The aim is to find which of 12 films that contain chlorine has an electron affinity of 1.60 eV, within 0.10 eV. The electron affinity is calculated with PBE in the unnamed plane-wave code, one candidate at a time. The table below lists the band gap of each candidate, taken from earlier calculations.

| candidate | crystal structure | film | band gap (eV) |
|---|---|---|---|
| SrPbCl4(11-20) | – | 8 Å, Pb at the surface | 3.489 |
| NaHClF(11-20) | R3m | 4.1 Å | 5.302 |
| CaClF(11-20) | P6_3/mmc | 5.9 Å | 4.831 |
| BiSeCl(001) | Pnma | 15.6 Å | 1.662 |
| Na4MgTe2Cl2(100) | I4/mmm | 5.9 Å | 2.028 |
| Li3AgBrCl3(100) | I4mm | 12.9 Å | 2.586 |
| RbCl(001) | rock salt | 16.7 Å | 4.701 |
| Sr3Hg2PbCl12(11-20) | – | 8 Å, Hg at the surface | 2.318 |
| LaClO(100) | P4/nmm | 10.3 Å | 3.987 |
| Cd3Cl2F4(111) | – | 10 Å, Cl at the surface | 2.879 |
| Cs2BrCl(10-10) | R-3m | 7.4 Å | 3.624 |
| Li2ClF(11-20) | P3m1 | 7.1 Å | 5.606 |

Earlier results for films that contain chlorine show that those with a larger band gap mostly have a smaller electron affinity. This guides the choice of candidates.

1. The first calculation is made for RbCl(001) and yields 1.30 eV.
2. Because the last result is too low, the search moves to a crystal with a smaller band gap, namely LaClO(100) (3.987 eV). The result is 1.63 eV.

That result is within the tolerance, so this is the crystal that was sought.